This search asks which of 11 crystals that contain copper reaches a net spin moment per atom of 0.374 μB, with a tolerance of 0.030 μB. The calculations use PBEsol in VASP and treat the candidates one by one.

We can draw on earlier calculations here, since they give the mean nearest-neighbour distance of every candidate. The table that follows summarizes them.

```
candidate   structure  mean nearest-neighbour distance (Å)
FeCu3S4         P-43m                                 2.22
Fe3Cu5           P4mm                                 2.49
MgCuO2          P-4m2                                 1.95
Li2FeCuO4       I-4m2                                 1.94
CoCu        CsCl type                                 2.42
Na2Cu2TeO6       C2/m                                 2.01
CuSiO3            R3c                                 1.82
Ta2CuO6      P4_2/mnm                                 1.99
Co5Cu            P2/m                                 2.43
V2CuSe4        spinel                                 2.38
Cr2CuS4          P2/m                                 2.35
```

For crystals that contain copper, earlier results suggest that a larger mean nearest-neighbour distance usually goes together with a larger net spin moment per atom. This gives us a useful hint about which candidate to try next. A first calculation for Ta2CuO6 gives 0.111 μB. This is too low, so we next try a crystal with a larger mean nearest-neighbour distance: FeCu3S4, whose mean nearest-neighbour distance is 2.22 Å. It gives 0.375 μB. FeCu3S4 meets the target with 0.375 μB, so the search ends after two runs.